# How the biaxial strain in its plane controls the ionisation energy of Bi3SbTe6 (single layer)

The task is to find the biaxial strain in its plane at which Bi3SbTe6 (single layer) has an ionisation energy of 5.54 eV, to within 0.01 eV, using calculations with LDA in GPAW. The structures entering these calculations come from an earlier relaxation with r2SCAN. Only 0, +0.8, +1.6 and +3.2 % are available as settings for the runs, and any answer must be chosen from among them.

A first run at +1.6 % gives a value of 5.59 eV. That is above the target, but one point is not enough to know in which direction to move. A second run at +0.8 % gives 5.54 eV. Since the value now falls within the tolerance, no further runs are needed, and the search finishes after two runs.